# Which biaxial strain in the (10-10) plane gives Li2Mg3Au (P-3m1) the wanted mean nearest-neighbour distance

I looked for the biaxial strain in the (10-10) plane at which the mean nearest-neighbour distance of Li2Mg3Au (P-3m1) comes to 2.804 Å, within 0.003 Å, using PET-OMat-S in UPET. We can only run the calculations at -1.5, -0.75, 0, +0.75 and +1.5 %.

At −0.75 %, the first run gives 2.797 Å. The value so far is too low. Since stretching a crystal usually moves its atoms apart, the next run was 0 %, which gave 2.813 Å. Between the neighbouring settings −0.75 % and 0 %, the result crosses 2.804 Å, but neither one is within the tolerance. So no available setting meets the target. The closest result is 2.797 Å, from −0.75 %. Linear interpolation puts 2.804 Å at about −0.42 %.